We want to know the biaxial strain in the (010) plane at which Pb4Te2SeS (Pmm2) has a minimum direct gap of 0.362 eV, to within 0.008 eV. The runs below were done with PBE in PySCF. The atomic positions and cell shapes were taken from a prior relaxation with r2SCAN. Results can be looked up for the settings -1.6, -0.8, 0, +0.8 and +1.6 %, but not for any intermediate setting.

A first calculation at +0.8 % yields 0.455 eV.

The result is above the target. A single run does not tell us the direction, so a second one follows at -0.8 %, giving 0.359 eV. This is within the tolerance, so the search stops here.